A crystal with the wanted maximum zone-centre phonon frequency without LO shift among crystals of space group Pm

Goal: among 9 crystals of space group Pm, find one with a maximum zone-centre phonon frequency without LO shift of 832 cm⁻¹ (tolerance 20 cm⁻¹). Each candidate is calculated separately in SevenNet 0.13.0 at the SevenNet-l3i5 level.

The table below gives the mean nearest-neighbour distance of the candidates as found in earlier calculations.

| candidate | mean nearest-neighbour distance (Å) |
|---|---|
| Si2GeSnO8 | 1.8500 |
| PtIr3SiGe3 | 2.4797 |
| Al2Ga3InP6 | 2.3933 |
| CoPtSiGe | 2.3443 |
| Ti2Ni3PtSi2 | 2.4425 |
| MgCd3Sn2O8 | 2.1422 |
| Hf4Cr2C3N3 | 2.1041 |
| Hg3PbTe2Se2 | 2.7994 |
| ZrV3Si2Ge2 | 2.4843 |

For crystals of space group Pm, earlier results link a larger mean nearest-neighbour distance with a lower maximum zone-centre phonon frequency without LO shift in most cases. Candidates are picked with this in mind.

1. Beginning with PtIr3SiGe3 gives 344 cm⁻¹.
2. The result is below target. Next comes Si2GeSnO8, whose mean nearest-neighbour distance is smaller at 1.8500 Å, and it gives 872 cm⁻¹.
3. To bring the value down, Hf4Cr2C3N3 is chosen (mean nearest-neighbour distance 2.1041 Å, larger). Result: 714 cm⁻¹.

After three runs, still no crystal found. Target: 832 cm⁻¹. Going by the results and the search rule, the mean nearest-neighbour distance of the wanted crystal should lie between 1.8500 Å and 2.1041 Å. None of the remaining candidates lies there. The nearest result was that of Si2GeSnO8, 872 cm⁻¹.